Setting the biaxial strain in the (0001) plane to get the target band gap for Sc2P3H3O9 (P6_3/m)

I wanted to find the biaxial strain in the (0001) plane at which Sc2P3H3O9 (P6_3/m) has a band gap of 4.52 eV (tolerance 0.01 eV), so I ran VASP 6.6.1 with PBEsol at several settings. The atomic positions and cells were taken from a prior PBE relaxation. The settings available to me are 0, +1.2, +2.4 and +3.6 %, and nothing in between.

The first calculation was at 0 %. It came out at 4.61 eV. The value from my first run was too high, and that run had used the last setting available in that direction. That left one side only, so I tried +2.4 % and got 4.53 eV. Close enough to the target, so I stopped here.